We search 11 crystals that contain germanium for one with a band gap of 1.72 eV, within 0.08 eV, and calculate the band gap with PBEsol in VASP for one candidate at a time.

Earlier calculations provide the mean nearest-neighbour distance of each candidate, listed below.

| candidate | structure | mean nearest-neighbour distance (Å) |
|---|---|---|
| ZrTiSi2Ge2 | P2 | 2.60 |
| ZrGe3O8 | C2/m | 1.91 |
| Ge4TeSe2S5 | Cm | 2.46 |
| IrRuSiGe | P2_1 | 2.41 |
| CdGePbS4 | I-4 | 2.36 |
| HfGe3Pb5C3 | P3m1 | 2.48 |
| Ge2SnS2O4 | P1 | 1.88 |
| SiGeSn | Cm | 2.45 |
| GeSnO4 | Pmn2_1 | 1.94 |
| Si2GeSn3N8 | Cm | 1.92 |
| CdGeO3 | R-3c | 1.97 |

The choice follows a trend from earlier results for crystals that contain germanium: where the mean nearest-neighbour distance is larger, the band gap is mostly smaller.

First we calculate Si2GeSn3N8 and obtain 1.13 eV. The result is too low, so we move to a crystal with a smaller mean nearest-neighbour distance: Ge2SnS2O4, with 1.88 Å. It gives 1.67 eV. This crystal is the one the search looks for, so it ends here.